Aim of this experiment: find the biaxial strain in the (110) plane that brings the density of TaAs (I4_1md) to 11.548 g/cm³ (tolerance 0.060 g/cm³). Method: PET-OMat-S, as implemented in UPET. Each run must use one of the settings -3, -1.5, 0, +1.5 and +3 %. Other settings are not available.

The starting point is 0 %, with a result of 12.044 g/cm³.

Known from physics: stretching a crystal usually lowers its density. With the current value too high, the search moves to +1.5 % and obtains 11.772 g/cm³.

From a linear estimate through the two most recent runs, the target should lie at about +2.7 %. The next run is at +3 %, the nearest available setting, and gives 11.506 g/cm³.

That is close enough to the target, and no further run is needed.